Among 14 crystals that contain magnesium, a minimum direct gap of 0.62 eV, within 0.10 eV, is sought. Each candidate is calculated in turn with MS2 in GPAW. Geometries come from a prior relaxation with PBEsol. The mean atomic mass of each candidate is already known:

```
candidate     structure  mean atomic mass (u)
MgZnHgTe3          P3m1                 112.2
MgZnSe2            P3m1                  61.9
MgZnTe2           P-4m2                  86.2
MgTe        zinc blende                  76.0
LuMgScO4           I4mm                  44.0
MgSnO3              R-3                  38.2
MgZnHg2Te4         Pmm2                 125.2
MgScSe2I          I-4m2                  70.8
MgSnSe2            R-3m                  75.2
MgPbSeS             R3m                  85.6
Mg2ZnO3          I4/mmm                  27.0
LuMgAlO4           I4mm                  41.5
MgO            wurtzite                  20.2
MgZnHg2S4          Pmm2                  77.4
```

For crystals that contain magnesium, earlier results link a higher mean atomic mass to a smaller minimum direct gap in most cases. The choice follows this rule.

For MgTe, the first candidate, the minimum direct gap is 3.18 eV.

Too high. Next is a crystal with a higher mean atomic mass: MgZnHg2Te4, at 125.2 u. It gives 0.57 eV.

This meets the target within the tolerance, so the search ends here with this crystal.